This search looks for the share of Ge replaced by C at which the volume per atom of Si8Ge3Sn (Cm) comes to 22.2 Å³, within 0.2 Å³, using PET-OMat-S in UPET 0.3.1. The search is limited to the settings 0, 33.3, 66.7 and 100 %.

The search begins at 33.3 %, with a result of 20.0 Å³.

The first result falls short of the target, but one point does not fix the direction. A run at 100 % gives 17.4 Å³.

The result moves away from the target, so we reverse the direction and run at 0 %, obtaining 22.3 Å³.

This value falls within the tolerance, and the search concludes.